# How to find the biaxial strain in the (001) plane that gives Zr3N2O3 (Cmc2_1) a wanted density

Our question is simple to state: what biaxial strain in the (001) plane brings the density of Zr3N2O3 (Cmc2_1) to 4.97 g/cm³, to within 0.01 g/cm³? Calculations with PBEsol in VASP will tell us. Runs are available at 0, +0.75, +1.5 and +2.25 % and at no other settings.

Our starting point is 0 %, which gives 5.12 g/cm³. Our current value is too high. Because stretching a crystal usually lowers its density, the next run uses +1.5 %, and the result is 5.02 g/cm³. A linear estimate from the last two runs points to about +2.25 %. The nearest setting available is +2.25 %, and there the result is 4.98 g/cm³. This is within the tolerance of the target, so the search ends here after three runs.